Finding the shear strain between [001] and [100] at which NiPt (P4/mmm) reaches a target mean nearest-neighbour distance

We look for the shear strain between [001] and [100] that brings the mean nearest-neighbour distance of NiPt (P4/mmm) to 2.578 Å (tolerance 0.002 Å), using PBEsol in VASP. Runs are possible only at 0, +1.5, +3 and +4.5 %.

The first try uses 0 % and yields 2.604 Å. The first run sits at an end of the available range, and its value is too high. This leaves settings on one side only. The next run uses +3 % and gives 2.577 Å. The result is close enough to the target of 2.578 Å. The search stops here. By interpolation between the runs, exactly 2.578 Å would lie near +2.89 %.